## Sc2AlInN4 (Imma): finding the pressure that gives the wanted mean nearest-neighbour distance

The question here is which pressure brings the mean nearest-neighbour distance of Sc2AlInN4 (Imma) to 2.1729 Å, within 0.0010 Å. I ran PET-OMat-S in UPET to find it. The available runs cover 0, 3, 6 and 9 GPa and nothing in between.

My first calculation is at 9 GPa. It gives 2.1559 Å. At this point the value was too low, and it is known that pressure usually brings the atoms closer together. Following that, I tried 3 GPa, which gave 2.1729 Å. This lies close enough to the target of 2.1729 Å, and I stopped after two runs.